The question here is which of 8 crystals of space group P312 has a band gap of 3.591 eV, within 0.100 eV, where the band gap is calculated with PBEsol in FLEUR MaX-R8.1 one candidate at a time. These calculations start from structures that had already been relaxed with PBE. The mean atomic mass is already known for every candidate and is listed below.

| candidate | mean atomic mass (u) |
|---|---|
| NaCaLaI6 | 107 |
| LaHfTaO6 | 66 |
| LaTiTaO6 | 52 |
| PbSbAsO6 | 56 |
| TaAl10W | 53 |
| NbAl10W | 46 |
| LiNiClO6 | 22 |
| LiPtClO6 | 37 |

For crystals of space group P312, earlier results suggest that the mean atomic mass and the band gap mostly rise together, so those with a higher mean atomic mass tend to have a larger band gap. This guides the choice.

A first calculation for LiPtClO6 gives a band gap of 0.873 eV. Below target. The next choice is LaHfTaO6, with a higher mean atomic mass of 66 u. Its result is 4.159 eV. Drawing a straight line through the two latest results suggests a mean atomic mass of roughly 61 u. The closest remaining crystal is PbSbAsO6, at 56 u, which yields 1.944 eV. The search is closed without a match. In the course of three runs, the computed results and the search rule together indicated that the crystal we want should have a mean atomic mass between 56 u and 66 u, yet none of the candidates still left to try has a mean atomic mass in that span. The closest we came was with LaHfTaO6, at 4.159 eV.